Calculations with r2SCAN in VASP 6.6.1, performed for one candidate at a time, were used to find which of 11 crystals that contain gadolinium has a net spin moment per atom of 1.45 μB, within 0.10 μB. For each candidate, the table below lists the volume per atom from earlier calculations.

| candidate | structure | volume per atom (Å³) |
|---|---|---|
| Gd2CuO4 | I4/mmm | 12.77 |
| GdZn | CsCl type | 23.02 |
| GdPtBi | half-Heusler | 25.57 |
| Gd2O3 | P-4m2 | 16.31 |
| Gd2TeO2 | I4/mmm | 19.82 |
| GdO | zinc blende | 19.25 |
| GdInO3 | P-3m1 | 13.22 |
| GdS | zinc blende | 29.81 |
| GdBi | rock salt | 32.45 |
| GdN | rock salt | 15.37 |
| GdRu2Ge2 | I4/mmm | 17.87 |

For crystals that contain gadolinium, earlier results indicate that the net spin moment per atom is mostly larger where the volume per atom is larger. This served as a guide in the search.

1. We began with Gd2O3, whose net spin moment per atom comes out as 2.80 μB.
2. With the value above the target, we turned to GdInO3, whose volume per atom is smaller at 13.22 Å³, giving 1.40 μB.

With this result within the tolerance, the crystal meets the target of 1.45 μB, and no further candidates were examined.